**Finding the biaxial strain in the (001) plane that gives LaAl2Ni (Cmmm) a chosen density**

The aim is a density of 5.208 g/cm³ for LaAl2Ni (Cmmm), within 0.007 g/cm³, and the setting to vary is the biaxial strain in the (001) plane. Each run is a PBEsol calculation in SIESTA 5.4.2. Runs are possible at -0.75, 0, +0.75 and +1.5 %, and at no other settings.

My first calculation is at 0 %. It gives 5.254 g/cm³. The value so far is too high. Since stretching a crystal usually lowers its density, I move to +0.75 %, which gives 5.206 g/cm³. The result lies within the tolerance of the target, so I am done after two runs.